Target: a mean nearest-neighbour distance of 2.0057 Å (tolerance 0.0008 Å) for Sc3Zn2AlO8 (R-3m), adjusted through the biaxial strain in the (0001) plane. Method: rigid-ion Morse, LAMMPS. Calculations are available only at -1, 0, +1 and +2 %.

The initial calculation at 0 % yields 1.9959 Å. The result is too low. The side of the next step is fixed by the fact that stretching a crystal usually moves its atoms apart, and the run at +1 % gave 2.0010 Å. From a straight line through the previous two runs, the target is expected at about +1.9 %. The next run was therefore made at +2 % and gives 2.0059 Å. This value lies within the tolerance of the target, and the search stops here.